A maximum atomic spin moment of 1.356 μB, within 0.005 μB, was sought for ScTaCo2 (P4/mmm) by varying the thickness of a film with (110) faces. All runs were performed with r2SCAN+rVV10 in the unnamed code. Before the present calculations, all structures had been relaxed using PBE. Runs are restricted to the settings 6.5, 8.7, 10.9 and 13.1 Å.

At 13.1 Å, the first calculation yielded 1.383 μB. With the first run placed at the end of the range and its value found to be too high, the settings on one side were excluded. The calculation at 8.7 Å followed and gave 1.301 μB. With the target enclosed by the runs at 8.7 Å and 13.1 Å, the setting 10.9 Å was chosen in between. It yielded 1.355 μB. The target of 1.356 μB was thus met within the tolerance, and no further runs were made.